Sought here is the strain along [1-100] under uniaxial stress that gives Mg4Zn3O7 (R-3m) a density of 4.83 g/cm³ within 0.01 g/cm³. The values come from SevenNet-0 in SevenNet. Sampling is restricted to -1.5, 0, +1.5 and +3 %, with nothing in between.

Starting at -1.5 % yields 4.90 g/cm³. So far the result is too high. Because stretching a crystal usually lowers its density, the search turns to +1.5 %. The run there gives 4.84 g/cm³. That meets the target of 4.83 g/cm³: +1.5 %, with 4.84 g/cm³, after two runs.